We look for the biaxial strain in the (0001) plane that brings the elastic constant C12 of GaAlP2 (P3m1) to 68.3 GPa (tolerance 1.0 GPa), calculating with PBEsol in Quantum ESPRESSO. Keep in mind that runs are restricted to -2, -1, 0, +1 and +2 %.

The search begins at 0 %, with a result of 57.1 GPa.

That is too low. One run alone does not tell which way to go, so the next is at +1 %. It gives 51.2 GPa.

Drawing a straight line through the last two results gives roughly −1.9 %. The nearest setting we can use is −2 %, and it gives 68.6 GPa.

That matches 68.3 GPa within the tolerance, so no more runs are needed.